The aim is to find the biaxial strain in the (100) plane at which CaCdMo2O8 (I-4) has a density of 5.303 g/cm³, within 0.005 g/cm³. Method: PBEsol in GPAW. The search is limited to -1, -0.5, 0, +0.5 and +1 %, as runs at other settings are not possible.

Starting at 0 % gives 5.248 g/cm³. The value so far is too low. Since stretching a crystal usually lowers its density, the next setting is -0.5 %. It gives 5.274 g/cm³.

By a straight line through the last two points, the target lies at about -1.06 %. -1 % is the nearest setting and gives 5.302 g/cm³. The result lies within the tolerance, so no further run is needed.

The table gives every run from this text in the order it was made.

```
strain (%)  density (g/cm³)
0                     5.248
-0.5                  5.274
-1                    5.302
```